Finding the thickness of a film with (110) faces that gives GaP (zinc blende) a chosen minimum direct gap

Question: at which thickness of a film with (110) faces does the minimum direct gap of GaP (zinc blende) reach 1.638 eV, within 0.010 eV? Calculations with PBEsol in Quantum ESPRESSO 7.5 answer it. Runs are possible only at the following settings: 3.9, 7.7, 11.6 and 15.4 Å.

Starting at 3.9 Å, the result is 1.994 eV.

An extreme setting was tried first, and its value is too high. The search therefore moves to the remaining side, starting with 11.6 Å, which yields 1.639 eV.

The result is close enough to 1.638 eV, and the search is complete after two runs.